The question addressed here is what share of S replaced by As gives GaSBr (sheet) a maximum gap near the Fermi level of 0.800 eV, allowing a deviation of 0.020 eV. It is answered by calculations with PBEsol+D3(BJ) in VASP. All calculations start from structures relaxed with PBEsol. Results can be obtained at 0, 8.33, 12.5 and 25 %, but not at intermediate or further settings.

A first calculation at 0 % gives a value of 1.369 eV. The value from the first run, taken at an end of the range, was too high. Since the search cannot go further in that direction, it proceeds to 8.33 %, where the value is 0.797 eV. The search ends at 8.33 %, where the value of 0.797 eV meets the target. In total, two runs were needed.